# Biaxial strain in the (001) plane needed for a chosen mean nearest-neighbour distance in SiO2 (rutile)

We look for the biaxial strain in the (001) plane at which SiO2 (rutile) has a mean nearest-neighbour distance of 1.779 Å. A deviation of up to 0.001 Å is accepted. Each run is a MACE-MPA-0 calculation with MACE 0.3.16. Runs can be done at -1.5, -0.75, 0, +0.75 and +1.5 % and nowhere else. Any answer has to come from one of these settings.

We start at +0.75 %. The result is 1.777 Å. The result lies below the target. A second run at +1.5 % should show the direction. It gives 1.774 Å. From a linear estimate, the target lies at about +0.25 %. We pick 0 %, the nearest available setting, and get 1.779 Å. This matches 1.779 Å within the tolerance. No further runs are needed.